Calculations with LDA in VASP 6.6.1 are used to answer one question: at which biaxial strain in the (100) plane does Zr3HfO8 (C222) reach a density of 5.86 g/cm³, within 0.01 g/cm³? The available settings are limited to -1.5, 0, +1.5 and +3 %. Other settings cannot be computed.

Our first run is at 0 %. It yields 5.80 g/cm³. Here the result is too low. Since stretching a crystal usually lowers its density, we can tell where to look rather than guess. The next run uses −1.5 %, and it yields 5.86 g/cm³. This meets the target of 5.86 g/cm³ within the tolerance. The search took two runs.